A search of crystals of space group R-3m that contain tellurium for a specified band gap

The aim is to find which of 8 crystals of space group R-3m that contain tellurium has a band gap of 0.466 eV within 0.020 eV. Calculations with r2SCAN+D3(BJ) in GPAW treat the candidates one after the other. Before computing these values, we optimize the structures with PBE+D3(BJ). All candidates come with a known mean atomic mass, given in the following table.

<table>
<tr><th>candidate</th><th>mean atomic mass (u)</th></tr>
<tr><td>Bi2TeSe2</td><td>141</td></tr>
<tr><td>Sb2Te2Se</td><td>116</td></tr>
<tr><td>Sb2Te3</td><td>125</td></tr>
<tr><td>Ga2Te2Se</td><td>95</td></tr>
<tr><td>In2Te3</td><td>122</td></tr>
<tr><td>Bi2Te2Se</td><td>150</td></tr>
<tr><td>Sb2TeSe2</td><td>106</td></tr>
<tr><td>Bi2Te3</td><td>160</td></tr>
</table>

Among crystals of space group R-3m that contain tellurium, earlier results indicate that the mean atomic mass and the band gap mostly rise together, with a higher mean atomic mass pointing to a larger band gap. This guides the search.

1. For Sb2TeSe2, the first candidate, the calculation gives 0.315 eV.
2. This is too low, so we turn to a crystal with a higher mean atomic mass: Sb2Te2Se, with a mean atomic mass of 116 u, gives 0.000 eV.
3. The rule of thumb fails for Sb2Te2Se, whose result lies further from the target. The mean atomic mass alone thus does not determine the result, and we continue. To bring the value up, we move to Bi2Te2Se, which has a higher mean atomic mass (150 u). Its result is 0.260 eV.
4. A higher mean atomic mass should raise the result, so we calculate Bi2Te3, with 160 u, and find 0.456 eV.

With this result inside the tolerance, the search identifies this crystal and concludes after four runs.